**Which of the crystals of space group Cm has the wanted density**

Question: which of 11 crystals of space group Cm has a density of 4.74 g/cm³, within 0.20 g/cm³? The density is calculated with r2SCAN+rVV10 in the unnamed code, one candidate at a time. For every candidate, the mean atomic mass is already known. It is listed below.

```
candidate	mean atomic mass (u)
Ta2PtP3F3	79
ZnBe3TeSe2S	51
Y2HfSiO7	45
Sc4Te2Se3S	70
HfGe5N4O6	43
W4Te5Se3	134
TaNbPdSe6	95
Hf6CoNi3Si6	92
Ta2CuP3F3	64
Ge4TeSe2S	76
Co4SiGe3	60
```

Among crystals of space group Cm, those with a higher mean atomic mass mostly have a higher density. The search uses this.

W4Te5Se3 is calculated first. It gives 9.32 g/cm³.

Above the target. A lower mean atomic mass is needed, so Sc4Te2Se3S comes next, with 70 u. Its result is 4.65 g/cm³.

This is the crystal searched for. The search ends.